**Setting the mean nearest-neighbour distance of AlGa3P4 (Amm2) through the biaxial strain in the (001) plane**

Search over biaxial strain in the (001) plane for AlGa3P4 (Amm2), target mean nearest-neighbour distance 2.3644 Å within 0.0020 Å, using PET-OMAD-S in UPET 0.3.1. Settings other than -2, -1, 0, +1 and +2 % cannot be run.

At 0 % the result is 2.3571 Å. Because stretching a crystal usually moves its atoms apart and the current value is too low, +2 % is tried next. It gives 2.3727 Å. A straight line through the last two runs reaches the target near +0.9 %. The nearest available setting is +1 %, which gives 2.3648 Å. This is within tolerance, and the search ends after three runs.